We want to find the pressure at which GaCuTeO (P3m1) has a Fermi velocity of 4.611 ×10⁵ m/s, allowing a tolerance of 0.010 ×10⁵ m/s. The calculations use PBEsol in VASP. We were able to run the calculations at 0, 1.5, 3 and 4.5 GPa, and at no other settings.

At 0 GPa, the starting point, the result is 4.367 ×10⁵ m/s.

With the first run at the extreme setting and its value too low, there is no room to move outward. The search proceeds with 1.5 GPa and obtains 4.457 ×10⁵ m/s.

A straight line through the last two runs reaches the target at about 4.1 GPa. The nearest available setting is 4.5 GPa, which gives 4.609 ×10⁵ m/s.

The result is close enough to the target of 4.611 ×10⁵ m/s, and the search stops after three runs.